Which of these 9 crystals that contain aluminium reaches a minimum direct gap of 1.099 eV, within 0.090 eV? Candidates are calculated singly with RPBE+D3 in GPAW 26.7.0. The structures had been relaxed beforehand with a different method, PBEsol.

Known beforehand is the mean atomic mass of every candidate:

```
candidate          mean atomic mass (u)
Al2O3 (R-3c)                         20
AlGa2N3 (Imm2)                       35
GaAlAs2 (Pm)                         62
AlGa3As3P (Pm)                       61
AlGa2Sb3 (I-4m2)                     89
Al2GaInSb4 (Amm2)                    91
AlGa3O6 (Cm)                         33
Al2AsP (Pm)                          40
AlGa2P3 (I-4m2)                      43
```

Earlier results for crystals that contain aluminium show that a higher mean atomic mass mostly goes with a smaller minimum direct gap. This guides the choice. The search begins with AlGa2Sb3, giving 0.540 eV. To bring the value up, we choose a lower mean atomic mass. GaAlAs2 has 62 u and gives 1.077 eV. Its value matches 1.099 eV within the tolerance, so this is the crystal looked for.